Selection of a crystal with a required maximum zone-centre phonon frequency without LO shift from crystals that contain manganese

Which of 10 crystals that contain manganese has a maximum zone-centre phonon frequency without LO shift of 329.2 cm⁻¹, to within 7.0 cm⁻¹? Candidates are calculated one after another with PBE in GPAW.

The mean atomic mass of each candidate is already known and is listed below.

```
candidate          mean atomic mass (u)
MnRh2Ge (Heusler)                    83
MnZn (CsCl type)                     60
TaMnAlCo (F-43m)                     80
MnPt (CsCl type)                    125
Mg2MnIn (Heusler)                    55
MnB2 (P6/mmm)                        26
MnHg (CsCl type)                    128
MnAlNiPd (P4mm)                      62
KMnI3 (P6_3/mmc)                     95
MnGaFePt (F-43m)                     94
```

For crystals that contain manganese, previous results show a tendency for the maximum zone-centre phonon frequency without LO shift to be lower where the mean atomic mass is higher. This is used to guide the search.

The initial calculation, for MnGaFePt, returns 225.8 cm⁻¹.

This lies below the target. With its lower mean atomic mass of 80 u, TaMnAlCo is calculated next and gives 325.5 cm⁻¹.

This lies within the tolerance around the target of 329.2 cm⁻¹, so this crystal is the one sought. The search required two runs.